Here we search for the biaxial strain in the (001) plane that gives La2WO6 (I-42m) a strain normal to the plane of −2.19 %, to within 0.20 %. The calculations are done with PBE, using SIESTA. To answer this, we work with a short list of settings: -2, -1, +1 and +2 %. No other settings can be used for the runs.

Our first calculation is at −2 %, and the result is 2.36 %. Let us use what we know from physics. The current value is too high, and a crystal that is stretched in a plane usually gets thinner across it. That points us toward +1 %, and the calculation gives −1.04 %. If we draw a straight line through the last two results, it meets the target at roughly +2.0 %. We take the closest available setting, +2 %, and get −2.11 %. This is within the tolerance, so we stop. In total the search needed three runs.